### Setting the lattice parameter c of Al4CuRu (P4/mmm) by varying the share of Al replaced by Zn

Calculations with PBEsol in VASP 6.6.1 are used to find the share of Al replaced by Zn at which Al4CuRu (P4/mmm) has a lattice parameter c of 5.3957 Å, to within 0.0001 Å. Calculations are available for 0, 3.12, 6.25 and 12.5 % only.

The first calculation, at 3.12 %, results in 5.3955 Å. Too low a value is obtained, so a second run is made at 6.25 % to establish the direction. The result is 5.3868 Å. The direction was wrong, so the setting is changed to 0 %, on the opposite side. At 0 %, 5.3958 Å is obtained. The target of 5.3957 Å is met within the tolerance, and the search is stopped. Interpolation between the runs places exactly 5.3957 Å at about 1.04 %.